We want to find, among 11 crystals that contain iodine, one with an effective electron mass of 0.426 mₑ, give or take 0.020 mₑ. Candidates are calculated one after another with PBE in GPAW.

The band gap of each candidate is already known from earlier calculations and is listed below.

```
candidate                  band gap (eV)
Cs4SnPb3I12 (Pm)                    2.21
NaPbI3 (cubic perovskite)           1.37
KAgIBr (R3m)                        2.13
RbKSn2I6 (P4/mmm)                   0.43
Cs3As2I9 (P-3m1)                    1.33
LiPbIO (C2/m)                       2.43
Na3AgI4 (P-43m)                     2.92
Mg4PI5 (P-62m)                      1.21
RbTlSn2I6 (P4/mmm)                  0.42
Ba2SI2 (Ibam)                       2.74
Cs3IBr2 (P-6m2)                     3.72
```

Among crystals that contain iodine, a larger band gap has mostly gone with a larger effective electron mass in earlier results. We use this to choose the next candidate.

The first candidate is Ba2SI2, and its effective electron mass comes out as 0.610 mₑ. Since the value is too high, a crystal with a smaller band gap comes next. That is NaPbI3, at 1.37 eV, and it yields 0.169 mₑ. The value falls short of the target, which points to a larger band gap. The next candidate is Cs4SnPb3I12, with 2.21 eV, giving 0.583 mₑ. The last two results, taken on a straight line, reach the target at a band gap of approximately 1.89 eV. The candidate closest to this value is KAgIBr (2.13 eV), for which the result is 0.286 mₑ. We have stopped the search here. The closest value we found was 0.286 mₑ, for KAgIBr, whereas the results to date and the guiding rule put the band gap of the wanted crystal between 2.13 eV and 2.21 eV. None of the candidates not yet tried lies within that window.